Strain normal to the plane of Al4As3P (R3m) as a function of biaxial strain in the (0001) plane

At which biaxial strain in the (0001) plane does the strain normal to the plane of Al4As3P (R3m) come to −0.804 %, within 0.200 %? Calculations with LDA in CP2K give the answer. Calculations are available only at the following settings: -3, -1.5, +1.5 and +3 %.

The first run, at −3 %, gives 1.581 %.

We know that a crystal that is stretched in a plane usually gets thinner across it. With the value too high, the next run uses +1.5 % and gives −0.759 %. The result lies within the tolerance, and no further runs are needed.